The mean nearest-neighbour distance of GeSe (single layer) is to be brought to 2.564 Å, within 0.001 Å, by choice of the biaxial strain in its plane. Runs at several settings are calculated with PBE in Quantum ESPRESSO. Runs may be carried out at -1, -0.5, 0, +0.5 and +1 %, and at no other settings.

The search is started at +0.5 %, where 2.569 Å results.

Because stretching a crystal usually moves its atoms apart, a value that is too high indicates on which side the next setting should lie. The setting 0 % was taken and yielded 2.564 Å. With this, the target of 2.564 Å is met within the tolerance, and the search is ended.